Calculations with optB88-vdW in CP2K were used to find the pressure that brings the Fermi velocity of ZrP (rock salt) to 7.93 ×10⁵ m/s within 0.02 ×10⁵ m/s. Calculations are available only at 0, 2.5, 5 and 7.5 GPa.

A first run was made at 5 GPa. It gives 8.02 ×10⁵ m/s. As the value is above the target and its dependence on the setting is not yet known, a further run was made at 2.5 GPa, yielding 7.92 ×10⁵ m/s. This meets the target within the tolerance, so the search terminates.